# Screening crystals of space group Pm for a chosen Young's modulus

Our task is to find, among 16 crystals of space group Pm, a crystal whose Young's modulus equals 66.9 GPa within 1.0 GPa. Calculations with rVV10 in the unnamed code are carried out for one candidate at a time. Earlier work has established the formation energy of all candidates. The values are as follows.

\begin{tabular}{lr}
\hline
candidate & formation energy (eV/atom) \\
\hline
GePb3Se4 & -0.3122 \\
ZrTiSe2S4 & -1.1102 \\
ZrTiSe6 & -0.8951 \\
Au2C2SN2O & 0.0503 \\
Nb2S3O & -1.4629 \\
Ge3PbSe4 & -0.2575 \\
GeSnTeSe & -0.2534 \\
ZrTiSe3S3 & -1.0652 \\
BiSb3Se4S2 & -0.3370 \\
Pb4TeSeS2 & -0.5451 \\
Ge4SeS3 & -0.3870 \\
Bi3SbSe4S2 & -0.4007 \\
As3PSe6 & -0.0729 \\
ZrTiP2Cl2 & -1.1523 \\
AsP3Te6 & 0.1269 \\
Al4Si4TeS3 & -0.5667 \\
\hline
\end{tabular}

For crystals of space group Pm, earlier results indicate that the Young's modulus is mostly lower where the formation energy is higher. The choice of candidate is guided accordingly.

The first calculation, for Ge3PbSe4, yields a Young's modulus of 40.0 GPa. As the result is too low, we proceed to ZrTiP2Cl2, whose formation energy of -1.1523 eV/atom is lower. The calculation gives 47.8 GPa. Too low a value calls for a lower formation energy. The next candidate is Nb2S3O, at -1.4629 eV/atom, and it yields 67.0 GPa. This meets the requirement, and the search is complete after three runs.